Search over biaxial strain in the (0001) plane for a target band gap in Ga4SeS3 (P3m1)

Task: find the biaxial strain in the (0001) plane at which the band gap of Ga4SeS3 (P3m1) reaches 2.33 eV, within 0.01 eV. Calculations use G0W0@PBE in VASP 6.6.1. All structures were first relaxed with PBE+D3(BJ) and then used as input. Only -2.4, -1.6, -0.8 and 0 % are available as settings for the runs.

The first run, at 0 %, gives 2.22 eV. Setting -1.6 % was chosen next. The first run, at the end of the available range, had given a value below the target, which leaves only settings on one side. The run with -1.6 % gives 2.35 eV.

Runs at -1.6 % and 0 % lie on either side of the target. At -0.8 %, in between, the value is 2.29 eV. Outcome: no setting found. The results for the neighbouring settings -1.6 % and -0.8 % enclose the target, 2.33 eV, but each lies outside the tolerance. Of the two, -1.6 % comes closest with 2.35 eV, and interpolating linearly gives the target at roughly -1.33 %.

All runs from this section are given below in order of execution.

| strain (%) | band gap (eV) |
|---|---|
| 0 | 2.22 |
| -1.6 | 2.35 |
| -0.8 | 2.29 |